**Using the biaxial strain in the (001) plane to reach a given minimum direct gap for ZnAl2SnN4 (Pm)**

We look for the biaxial strain in the (001) plane that brings the minimum direct gap of ZnAl2SnN4 (Pm) to 0.795 eV, with a tolerance of 0.006 eV, using PBEsol calculations in GPAW 26.7.0. The runs are restricted to -1, 0, +1 and +2 %, and no other settings can be used.

The first run, at +1 %, gives 0.753 eV. This is too low. With only one run it is not clear which way to go, so a second run is made at +2 %. It gives 0.704 eV. From a straight line through the two most recent points, the target lies near +0.1 %. At 0 %, the nearest available setting, the result is 0.796 eV. The target of 0.795 eV is met within the tolerance, and the search ends here.